At which pressure does the minimum direct gap of ZnSO4 (F-43m) reach 4.671 eV, within 0.030 eV? Calculations with PBEsol+D3 in GPAW should answer this. The geometries used here had been relaxed with PBEsol first. Keep in mind that runs are restricted to 0, 1.5, 3, 4.5 and 6 GPa.

A first run at 4.5 GPa comes out at 5.010 eV.

That is too high. One run alone does not tell which way to go, so the next is at 1.5 GPa. It gives 4.664 eV. Close enough to the target of 4.671 eV. The search ends after two runs.